At which biaxial strain in the (001) plane does the volume per atom of TiO2 (P4_2/mnm) reach 10.117 Å³, within 0.020 Å³? This is determined by calculations with PET-OMat-S+D3(BJ) in UPET. No settings other than -3, -2, -1 and 0 % were considered in the calculations.

A first run is made at 0 %. It gives 10.506 Å³. The next run used -1 %, which gave 10.367 Å³. This setting was chosen on the side indicated by physics, since stretching a crystal usually gives it more volume and the preceding value was too high. The last two runs, joined by a straight line, place the target at about -2.8 %. At -3 %, the nearest setting available, 10.106 Å³ is obtained. The target 10.117 Å³ is thereby reached within the tolerance, and no further runs were made.